### Strain along [11-20] under uniaxial stress and the transverse strain of Te (P3_121)

For Te (P3_121), the strain along [11-20] under uniaxial stress is varied until the transverse strain reaches -0.181 %, within 0.040 %. Each value comes from PBE+D3(BJ) in Quantum ESPRESSO 7.5. Only the settings -1.5, -0.75, +0.75 and +1.5 % are available for runs.

We start at -0.75 % and obtain 0.208 %. A crystal that is stretched in one direction usually shrinks across it. With the value so far too high, the search continues at +1.5 %, which yields -0.420 %.

A straight line through the two latest runs hits the target near +0.64 %, so the next run is at +0.75 %. It gives -0.209 %. With this result inside the tolerance, the search is complete.